At which biaxial strain in the (010) plane does the mean nearest-neighbour distance of Cu2SiS3 (Cmc2_1) reach 2.1905 Å, within 0.0007 Å? We answer this with PET-OMat-S calculations in UPET. Only a fixed set of settings can be used. These are 0, +0.75, +1.5 and +2.25 %.

The first run, at 0 %, gives 2.1858 Å.

The last run gives a value that is too low. The next setting follows from the fact that stretching a crystal usually moves its atoms apart. It is +0.75 %, and it gives 2.1904 Å.

This meets the target. The search is over after two runs.